The aim was a lattice parameter a of 3.0331 Å for ZrHfCrN3 (Imm2), to within 0.0030 Å, by adjusting the pressure. The calculations used SevenNet-l3i5 in SevenNet. Calculations can only be run at the following settings: 0, 2, 4, 6 and 8 GPa.

At 0 GPa, the calculation gives 3.0725 Å. At this point the result is too high. It is known that pressure usually shortens the lattice parameters, so the search moves to 2 GPa. This gives 3.0584 Å. A straight line through the last two runs reaches the target at about 5.6 GPa. The nearest available setting is 6 GPa, which gave 3.0330 Å. The result is within the tolerance, which ends the search after three runs.